The question in this section is which of 11 crystals of space group Cm has a longitudinal speed of sound of 3.21 km/s, to within 0.20 km/s. The longitudinal speed of sound was calculated one candidate at a time with r2SCAN in the unnamed code.

The following table shows the volume per atom of each candidate, which was obtained in earlier calculations.

```
candidate   volume per atom (Å³)
Cu2GeSe3                   21.79
AlGaInN3                   12.27
SiGe6Sn4C                  24.00
AlIn2BP4                   20.48
HfTi2Pb3O9                 13.27
Mg2HgSeS2                  24.85
HgCdSe2                    29.20
Sc3Ga2InN6                 10.94
ZnHgSe2                    25.95
Zn3HgSe4                   24.32
ZnCdTe2                    31.74
```

The choice of candidates was guided by earlier results for crystals of space group Cm, in which a larger volume per atom is mostly accompanied by a lower longitudinal speed of sound.

For the first candidate, AlGaInN3, the longitudinal speed of sound is 7.31 km/s. Since the result is too high, I moved to HgCdSe2, whose volume per atom is larger at 29.20 Å³, and this gives 3.22 km/s. This is close enough to 3.21 km/s to meet the tolerance, so this crystal is the one that was wanted.